Finding the pressure at which Pb5Te4S (I4/mmm) reaches a target change in volume per atom

Target: a change in volume per atom of -2.2 % for Pb5Te4S (I4/mmm), with a tolerance of 0.2 %. We vary the pressure and calculate each case with PBEsol in VASP. The settings we can actually compute are 1, 2, 3 and 4 GPa, and no others.

Starting from 2 GPa, we obtain -3.9 %. That is too low. One run does not tell us which way to go, so we try 3 GPa next and get -5.5 %. Drawing a line through the last two points puts the target near 0.9 GPa. We take 1 GPa, the closest option, and get -2.1 %. That is within the tolerance, so the search stops here.